### Finding the biaxial strain in the (001) plane that gives Li4NiPdAs4 (C2/m) a chosen strain normal to the plane

We look for the biaxial strain in the (001) plane at which the strain normal to the plane of Li4NiPdAs4 (C2/m) reaches -0.40 %, within 0.04 %, using PBEsol in VASP. Any run has to use one of -1, -0.5, +0.5 and +1 %.

Starting at -1 %, the calculation yields 0.45 %. The value so far is too high. Since a crystal that is stretched in a plane usually gets thinner across it, the next run uses -0.5 %, which gives 0.23 %. Next, a linear estimate: about +0.93 %. The nearest available setting is +1 %, and it gives -0.41 %. Since this falls within the tolerance, no further run is needed.